To find the biaxial strain in the (0001) plane at which Si3N4 (P6_3/m) has a minimum direct gap of 4.297 eV (within 0.010 eV), I ran a series of PBE calculations in VASP 6.6.1. It should be said that the calculations are restricted to -1.5, -0.75, 0, +0.75 and +1.5 %.

At 0 %, the calculation gives 4.446 eV.
The value is above the target. Since one point does not indicate the direction, I tried +1.5 % next, which gave 4.500 eV.
That moved away from the target. Going in the opposite direction, to -1.5 %, gave 4.298 eV.
The result is within the tolerance, which ends the search after three runs.

All of the runs discussed so far are collected in the following table, in the sequence in which they were performed.

| strain (%) | minimum direct gap (eV) |
|---|---|
| 0 | 4.446 |
| 1.5 | 4.500 |
| -1.5 | 4.298 |